Which of 12 crystals that contain nitrogen has a volume per atom of 10.9 Å³, within 0.3 Å³? The volume per atom is calculated with CHGNet 0.3.0 in the chgnet package, one candidate at a time. The mean atomic mass of each candidate is already known and is listed below.

| candidate | structure | mean atomic mass (u) |
|---|---|---|
| Hf2N | rutile | 123.66 |
| Si3N4 | I-43d | 20.04 |
| Hf2CN | P4/mmm | 95.75 |
| Hf3N2 | R3m | 112.70 |
| Sc2AlGaN4 | P3m1 | 30.33 |
| Nb5MoN6 | P-6m2 | 53.71 |
| TiN | rock salt | 30.94 |
| Sc4AlN5 | I4/mmm | 27.68 |
| Ga3As2N | I-4m2 | 62.17 |
| Zr2CN | P4/mmm | 52.12 |
| In4CN2O | I-42m | 64.41 |
| CrMoN2 | P6_3/mmc | 43.99 |

For crystals that contain nitrogen, earlier data suggest the mean atomic mass and the volume per atom mostly rise together: a higher mean atomic mass usually means a larger volume per atom. This steers the search. For the first candidate, In4CN2O, the calculated volume per atom is 16.8 Å³. The result is above the target. Moving to a lower mean atomic mass, we try Si3N4 (20.04 u), which gives 9.8 Å³. Joining the last two results with a straight line suggests a mean atomic mass near 27.01 u. Among those left, Sc4AlN5 is nearest with 27.68 u. It comes out at 11.0 Å³. This crystal meets the target, so the search is done.